There are 12 crystals with the antifluorite structure to choose from. We look for one with a shear modulus of 34 GPa, within 2 GPa. The shear modulus is calculated with PBEsol in VASP, one candidate at a time. Earlier calculations give the mean nearest-neighbour distance of every candidate. These values are listed below.

| candidate | mean nearest-neighbour distance (Å) |
|---|---|
| K2O | 2.75 |
| K2Te | 3.51 |
| Cu2S | 2.37 |
| Ag2Se | 2.73 |
| Li2S | 2.45 |
| Al2Ni | 2.44 |
| Li2O | 1.99 |
| Ca2Ge | 3.08 |
| In2Cu | 2.71 |
| Ti2Pt | 2.62 |
| Mg2Cu | 2.69 |
| In2Si | 2.88 |

Earlier results for crystals with the antifluorite structure show a trend. Those with a larger mean nearest-neighbour distance mostly have a lower shear modulus. We use this to choose the next candidate. Ti2Pt is calculated first. Its shear modulus is 29 GPa. We are below the target. Next is Al2Ni, with a smaller mean nearest-neighbour distance of 2.44 Å. Its result is 55 GPa. This is too high. So we pick a crystal with a larger mean nearest-neighbour distance: Li2S, with 2.45 Å. It gives 34 GPa. The tolerance is met. We have found the crystal we were looking for.